The question considered here is which pressure brings the band gap of AlF3 (R-3c) to 11.28 eV, to within 0.04 eV. It is answered by calculations in GPAW with PBE0@PBE. The crystal structures used in these calculations had previously been relaxed with PBE. Runs were possible at 0, 2, 4, 6 and 8 GPa only, and the discussion below is confined to these settings.

As a starting point, the calculation at 0 GPa gives 10.70 eV. With the initial run placed at the end of the range and its result lying below the target, every remaining candidate setting lies on a single side. Of these, 2 GPa is taken next, and it gives 11.01 eV.

From the last two runs, a linear estimate gives about 3.7 GPa. Of the available settings, 4 GPa lies closest, and it yields 11.26 eV. The deviation from the target is within the tolerance. The search is accordingly complete after three runs.